## Finding the biaxial strain in the (100) plane that gives Zn3CdSe2S2 (Cmm2) the wanted density

Using PBE in Quantum ESPRESSO, we look for the biaxial strain in the (100) plane at which the density of Zn3CdSe2S2 (Cmm2) equals 4.65 g/cm³ to within 0.01 g/cm³. Keep in mind that calculations are available only at 0, +0.8, +1.6 and +2.4 %, so the answer has to be one of these settings.

We start at 0 % and obtain 4.74 g/cm³.

So far the result is too high. Recall that stretching a crystal usually lowers its density. Following that, we try +1.6 % next and obtain 4.65 g/cm³.

At +1.6 % we obtain 4.65 g/cm³, which is close enough to 4.65 g/cm³. The search took two runs.